### Finding the biaxial strain in the (0001) plane that gives Al4In4Sb3AsP4 (R3m) a desired strain normal to the plane

Suppose we need the strain normal to the plane of Al4In4Sb3AsP4 (R3m) to be 0.609 %, within 0.060 %. Calculations with PET-MAD-S 1.6 in UPET 0.3.1 tell us which biaxial strain in the (0001) plane achieves this. Calculations are available only at the following settings: -1, -0.5, +0.5 and +1 %.

We begin at -0.5 % and obtain 0.298 %. The value so far is too low. Since a crystal that is stretched in a plane usually gets thinner across it, the next setting to try is -1 %, which gives 0.594 %. The result lies within the tolerance of the target value, so no further runs are needed.